Dependence of the density of Al5GaAs3P3 (P3m1) on the biaxial strain in the (0001) plane

This section determines the biaxial strain in the (0001) plane that brings the density of Al5GaAs3P3 (P3m1) to 3.297 g/cm³, to within 0.010 g/cm³, using PBEsol as implemented in the unnamed plane-wave code. Calculations are available only at the settings -2, -1, 0, +1 and +2 %.

A first calculation at 0 % gives a value of 3.350 g/cm³.

It is established that stretching a crystal usually lowers its density. Since the value so far is too high, the search moved to +1 %, where the calculation gave 3.302 g/cm³. That result is within the tolerance, and the search is complete after two runs.